This search determined the share of Zn replaced by Cd at which the lattice parameter a of MgZn3O4 (Amm2) equalled 3.379 Å within 0.020 Å, using MACE-MPA-0 in MACE. The runs were restricted to the following settings: 0, 33.3, 66.7 and 100 %.

The run at 33.3 % came first and gave 3.348 Å. With the result too low and no direction yet known, the next run was placed at 66.7 %. It gave 3.427 Å. Neither 33.3 % nor 66.7 % gave a result within the tolerance, although the two settings were neighbours and their results enclosed the target of 3.379 Å. Of the two, 33.3 % was closer, with 3.348 Å. The target would have been reached at about 46 % on a straight line between them.